# Looking among crystals that contain vanadium for a set density

A density of 4.059 g/cm³, to within 0.200 g/cm³, is wanted from among 10 crystals that contain vanadium. The density is worked out in GPAW with PBE, one crystal at a time. Each candidate's mean atomic mass is known beforehand. The values are as follows.

```
candidate     structure  mean atomic mass (u)
ZrHfV4H8            I-4                 34.40
V3Co              Pm-3n                 52.94
HfVB2            P4/mmm                 62.76
ScV2BrN2          P-6m2                 42.46
Ti2VSi6            Fmmm                 35.02
V2AsPO8            Amm2                 27.98
ScHfV2Al4Sb4       C222                 76.69
NbV5Ga2           P-4m2                 60.88
VO            rock salt                 33.47
V2RuRe          Heusler                 97.29
```

For crystals that contain vanadium, earlier results link a higher mean atomic mass with a higher density in most cases. That trend steers the choice of candidate.

1. Starting with ScHfV2Al4Sb4, the result is 6.649 g/cm³.
2. Above the target, so the search moves to a lower mean atomic mass. V3Co, with 52.94 u, gives 6.964 g/cm³.
3. This breaks the rule of thumb, as V3Co lies further from the target. Mean atomic mass is not everything, so the search carries on. Since the value is too high, V2AsPO8 is chosen for its lower mean atomic mass of 27.98 u. Its result is 3.992 g/cm³.

This is the crystal that was looked for, so the search ends here.